For ZrHf3Se8 (single layer) we are looking for the strain along a shortest lattice vector under uniaxial stress that gives a film height of 3.020 Å, with a tolerance of 0.004 Å. The calculations use PET-MAD-S 1.6 in UPET 0.3.1. The settings we can run are 0, +1.5, +3 and +6 %, and those are the only ones available to us.

The first run is at 0 %, and it gives 3.108 Å. Starting at the edge of the available settings gave a value above what we want. Nothing lies past that edge, so the search can only continue inward, with +1.5 %. That run gives 3.088 Å. A straight line through the two most recent points crosses the target at about +6.6 %. Running at the nearest setting, +6 %, gives 3.022 Å. That falls within the tolerance, so we are done.